**Which share of C replaced by Si gives CN (Pnnm) the maximum zone-centre vibration frequency we want?**

I want the maximum zone-centre vibration frequency of CN (Pnnm) to come to 1107 cm⁻¹, within 20 cm⁻¹, and I search for the share of C replaced by Si that achieves this with r2SCAN calculations in the unnamed code. For this exercise, runs are possible at 0, 25, 50, 75 and 100 % only.

Starting at 100 %, I obtain 1013 cm⁻¹.

Too low on the first run, at a setting that cannot be pushed further: so the remaining candidates all lie on one side. The next run uses 75 % and gives 1101 cm⁻¹. That is within the tolerance, which ends the search.